Using rev-vdW-DF2 in VASP 6.6.1, I searched for the biaxial strain in the (001) plane at which ZrI4 (P-43m) has a density of 4.181 g/cm³, with a tolerance of 0.010 g/cm³. Because the available runs cover just -2, -1, 0, +1 and +2 %, the question can only be answered to the resolution of these settings.

The search began with a run at 0 %, giving 4.285 g/cm³. It is known that stretching a crystal usually lowers its density. As the result up to this point was too high, this pointed towards +1 %, which gave 4.230 g/cm³. A linear estimate based on the last two runs gives about +1.9 %. The nearest available setting is +2 %, and there the result is 4.176 g/cm³. As this falls within the tolerance, no further runs were needed.